In this example we ask which of 9 crystals of three elements has a minimum direct gap of 1.145 eV, within 0.100 eV. The minimum direct gap is calculated for one candidate at a time, using PBEsol in Quantum ESPRESSO 7.5. Earlier calculations have already given the mean nearest-neighbour distance of every candidate. These values are collected in the following table.

| candidate | mean nearest-neighbour distance (Å) |
|---|---|
| Zn3SeS2 (I-4m2) | 2.344 |
| La2MgS4 (spinel) | 2.629 |
| BaPb2S3 (P-3m1) | 3.009 |
| Ga7AsP6 (Cm) | 2.359 |
| SrCdF4 (P4/nmm) | 2.396 |
| CdPtF6 (R-3m) | 1.991 |
| Li6MgCl8 (Fm-3m) | 2.512 |
| K4CdP2 (R-3m) | 2.884 |
| Li8SiO6 (P6_3cm) | 1.840 |

Within crystals of three elements, earlier results show that the minimum direct gap is mostly smaller when the mean nearest-neighbour distance is larger. This observation guides the choice that follows.

For the first run we choose Ga7AsP6, and obtain 1.544 eV.

We are above the target, so we look for a larger mean nearest-neighbour distance. The choice falls on Li6MgCl8, with 2.512 Å, which gives 6.032 eV.

Here the rule of thumb fails: the result for Li6MgCl8 is further from the target. The mean nearest-neighbour distance is a useful guide, but not a complete one. Since the value is too high, the next candidate should have a larger mean nearest-neighbour distance. We take BaPb2S3 (3.009 Å) and find 1.090 eV.

This crystal therefore meets the target of 1.145 eV, and the search is complete. It took three runs.